### Dependence of the film height of GeSb2Te2S2 (single layer) on biaxial strain in its plane

At what biaxial strain in its plane does the film height of GeSb2Te2S2 (single layer) reach 10.83 Å within 0.02 Å? Runs with rVV10 in the unnamed code settle this. Calculations are available only at -1.6, -0.8, 0, +0.8 and +1.6 %, so the answer must be chosen from these settings.

A first calculation at 0 % yields 10.95 Å. With the value above the target and no slope available from one run, a second run is made at +0.8 %, giving 10.87 Å. The change was in the right direction yet fell short, and +1.6 % is tried next, with 10.78 Å as the result. With 10.83 Å lying between the results for the adjacent settings +0.8 % and +1.6 %, and neither result within the tolerance, no setting qualifies. The result for +0.8 %, 10.87 Å, is the closest. Linear interpolation suggests about +1.16 % as the setting that would reach the target.